## Finding the biaxial strain in the (10-10) plane at which LaGaIn (P-6m2) reaches a set strain normal to the plane

At which biaxial strain in the (10-10) plane does the strain normal to the plane of LaGaIn (P-6m2) reach −0.87 %, within 0.10 %? I answer this with PET-OMat-S calculations in UPET. Only the following settings can be used for a run: -1.5, -0.75, +0.75 and +1.5 %.

Starting at +0.75 %, I get −0.45 %. The value so far is too high. Since a crystal that is stretched in a plane usually gets thinner across it, I moved to +1.5 %, which gave −0.91 %. That is within the tolerance, so the search stops here.